The aim here is to find the pressure at which LaS (rock salt) has a mean nearest-neighbour distance of 2.858 Å, give or take 0.003 Å, using calculations with PBEsol in Quantum ESPRESSO. Any answer has to come from a short list, since runs are available at 0, 1.5, 3, 4.5 and 6 GPa and nowhere in between.

The opening run is made at 0 GPa and returns 2.903 Å. Because pressure usually brings the atoms closer together, a value that is too high points towards 1.5 GPa. Running that setting yields 2.888 Å. Drawing a straight line through the two most recent results puts the target near 4.5 GPa. We run at 4.5 GPa, the closest setting on offer, and get 2.860 Å. This falls within the tolerance of the target, and the search ends after three runs.